## Matching a desired maximum zone-centre phonon frequency without LO shift within a set of crystals that contain cadmium

We want to find, among 11 crystals that contain cadmium, one whose maximum zone-centre phonon frequency without LO shift is 543.7 cm⁻¹ to within 20.0 cm⁻¹. Each candidate is calculated in turn with MACE-MPA-0 in MACE. For each candidate the bulk modulus is already known from earlier calculations. These values are collected below.

<table>
<tr><th>candidate</th><th>structure</th><th>bulk modulus (GPa)</th></tr>
<tr><td>Zn3CdTe2Se2</td><td>Pm</td><td>45</td></tr>
<tr><td>MgZn3Cd2O6</td><td>P3m1</td><td>106</td></tr>
<tr><td>In2CdGeO6</td><td>P-6m2</td><td>81</td></tr>
<tr><td>In2Cd3O6</td><td>R3m</td><td>113</td></tr>
<tr><td>AlCdNO</td><td>Pmc2_1</td><td>125</td></tr>
<tr><td>CdSe</td><td>rock salt</td><td>57</td></tr>
<tr><td>GaCd2CuSe4</td><td>Cm</td><td>44</td></tr>
<tr><td>Mg2CdHg3O6</td><td>C2/m</td><td>87</td></tr>
<tr><td>Cd2SnO4</td><td>Pbam</td><td>136</td></tr>
<tr><td>CdSnTeS</td><td>R3m</td><td>33</td></tr>
<tr><td>Zn5CdSeS5</td><td>P3m1</td><td>63</td></tr>
</table>

In earlier results for crystals that contain cadmium, the bulk modulus and the maximum zone-centre phonon frequency without LO shift mostly rise together, those with a higher bulk modulus having a higher maximum zone-centre phonon frequency without LO shift. We follow this trend in choosing.

The search opens with Zn3CdTe2Se2, whose maximum zone-centre phonon frequency without LO shift is 196.3 cm⁻¹. This is too low, so we turn to a crystal with a higher bulk modulus: MgZn3Cd2O6, with 106 GPa. It gives 547.9 cm⁻¹. That settles the search: this crystal is the one that was looked for.